The task is to find which of 14 crystals of space group R3m has a Debye temperature of 471 K, within 30 K. We calculate the Debye temperature one candidate at a time with PET-MAD-S 1.6 in UPET 0.3.1. We have the mean atomic mass for all candidates in advance, as listed here.

```
candidate   mean atomic mass (u)
NaBiTeSe                   109.6
Si4GeC5                     24.5
V6BiSb3                     88.0
BaAsH                       71.1
Si4PbC5                     38.0
NbRe3Te4S4                 107.5
NaAgIBr                     84.4
Ti4MoC2N3                   35.3
Ga4SbAs2P                   72.7
ZrHfSiN                     78.0
InAuSb2                    138.8
TiTa2NbN4                   69.8
Si4SnC5                     29.1
Si3GeSn2N8                  36.2
```

Earlier results show a trend within crystals of space group R3m. A higher mean atomic mass mostly comes with a lower Debye temperature, which points to the next candidate.

1. The first candidate is Si4PbC5, with a Debye temperature of 706 K.
2. To bring the value down, we pick a crystal with a higher mean atomic mass, TiTa2NbN4 at 69.8 u. It gives 464 K.

The result lies within the tolerance, so this is the crystal we look for, found after two runs.